At which isotropic strain does the volume per atom of Cu2O (Pn-3m) reach 14.69 Å³, within 0.05 Å³? We answer this with r2SCAN calculations in the unnamed plane-wave code. The choice is restricted to the settings 0, +4.88, +5.16 and +5.55 %, since runs are possible at these values only.

The search begins at 0 %, with a result of 12.74 Å³.

It is well established that a stretched lattice has more volume per atom. With the current value too low, the sensible next choice is +5.16 %, and it yields 14.82 Å³.

A linear estimate from the last two results puts the target near +4.84 %. We therefore run at +4.88 %, the closest available setting, and obtain 14.70 Å³.

This meets the tolerance, and the search ends here, having taken three runs in total.

For reference, every run described above is collected in the following table, in the order it was carried out.

| strain (%) | volume per atom (Å³) |
|---|---|
| 0 | 12.74 |
| 5.16 | 14.82 |
| 4.88 | 14.70 |